### Finding a crystal with a chosen effective electron mass among crystals of four elements

In this example we had 12 crystals of four elements and wanted to find one with an effective electron mass of 0.22 mₑ, within 0.02 mₑ. We calculated the effective electron mass with PBEsol in Quantum ESPRESSO 7.5, one candidate at a time. Earlier calculations had given us the minimum direct gap for each candidate. The table below lists them.

```
candidate,structure,minimum direct gap (eV)
GaCu2BSe4,I-4,0.9
Li2TaVS6,R3,0.5
Sc2GaInO6,P-3m1,2.2
ZnCdSi2O6,R3,3.2
Cs2AlAgF6,Fm-3m,3.4
CaZn2SeS2,P3m1,1.6
Sc2AlInN4,R3m,1.5
MgGaInO4,Imma,2.2
SiGeSn2O8,Immm,1.4
MgZn3CdTe5,R3m,0.9
AlGa2P2N,Imm2,0.4
Zn6Te3Se2S,P3m1,0.4
```

Our choice was guided by earlier results for crystals of four elements. In those, a larger minimum direct gap had mostly come with a larger effective electron mass.

The first candidate was Cs2AlAgF6, and its effective electron mass came out as 0.52 mₑ. This was too high, so next we chose a crystal with a smaller minimum direct gap: Sc2AlInN4, whose minimum direct gap is 1.5 eV. It gave 0.43 mₑ. Too high. We moved to a crystal with a smaller minimum direct gap and chose AlGa2P2N, at 0.4 eV. Its result was 0.11 mₑ. Since the value was too low, the next candidate needed a larger minimum direct gap. We took GaCu2BSe4 (0.9 eV), which gave 0.10 mₑ. Here the rule of thumb failed: the result for GaCu2BSe4 was further from the target than before. Other things besides the minimum direct gap played a part, so we went on. We were below the target. Following the rule of thumb, we tried SiGeSn2O8, whose minimum direct gap of 1.4 eV is larger. The result was 0.23 mₑ. The value lay within the tolerance, so this crystal was the one, and the search was complete after five runs.